## Finding the strain along [110] under uniaxial stress that gives NiF2 (rutile) a chosen mean nearest-neighbour distance

This section finds the strain along [110] under uniaxial stress at which NiF2 (rutile) has a mean nearest-neighbour distance of 1.975 Å, within 0.001 Å. The runs use PBEsol in SIESTA 5.4.2. Runs are available only at -0.8, 0, +0.8 and +1.6 %.

The search starts at 0 %. This gives 1.981 Å.

So far the value is too high. It is known that stretching a crystal usually moves its atoms apart. The search therefore moves to -0.8 %, which gives 1.975 Å. With this, the target is reached. Two runs were needed in total.